## Finding a crystal with a given volume per atom among crystals of space group I4/mmm that contain fluorine

The question here is which of 9 crystals of space group I4/mmm that contain fluorine has a volume per atom of 26.6 Å³, within 0.8 Å³. The volume per atom is calculated with PBE in VASP, one candidate at a time. For all candidates the mean atomic mass is already known. It is listed here.

| candidate | mean atomic mass (u) |
|---|---|
| Na3ScCl4F2 | 29 |
| K2NiF4 | 30 |
| K3ScCl4F2 | 34 |
| Li4AgF5 | 23 |
| Li3Co4O4F3 | 27 |
| Li3ScCl4F2 | 25 |
| K2MgCrF6 | 27 |
| K2PdF4 | 37 |
| Mg3Br4F2 | 48 |

Earlier results for crystals of space group I4/mmm that contain fluorine show that those with a higher mean atomic mass mostly have a larger volume per atom. This guides the choice of the next candidate.

The first candidate is Li3ScCl4F2, whose volume per atom comes out at 25.5 Å³.

The value lies below the target. The next candidate, K2MgCrF6, has a higher mean atomic mass of 27 u and yields 14.4 Å³.

K2MgCrF6 moves the result away from the target, against what its mean atomic mass would suggest. The search continues with this in mind. Since the value falls short of the target, K2PdF4 was taken next because of its higher mean atomic mass of 37 u. The result is 17.9 Å³.

Too low. Moving to a higher mean atomic mass, the search takes Mg3Br4F2, at 48 u, which returns 26.1 Å³.

That matches the target of 26.6 Å³, so this crystal is the one sought.